The question addressed here is what thickness of a film with (111) faces gives Ir2P (antifluorite) a mean nearest-neighbour distance of 2.4017 Å, to within 0.0008 Å. Each step is a calculation with PBE, carried out in VASP. The available settings are limited to 6.5, 9.7, 12.9 and 16.1 Å.

The first run, at 16.1 Å, gives 2.4036 Å.

The first run used a setting at one end of the available range, and its value was too high. Only settings on one side therefore remain, and the next is 9.7 Å, which gives 2.3965 Å.

With 9.7 Å and 16.1 Å on either side of the target, 12.9 Å is chosen in between, yielding 2.4017 Å.

The result falls within the tolerance, which completes the search.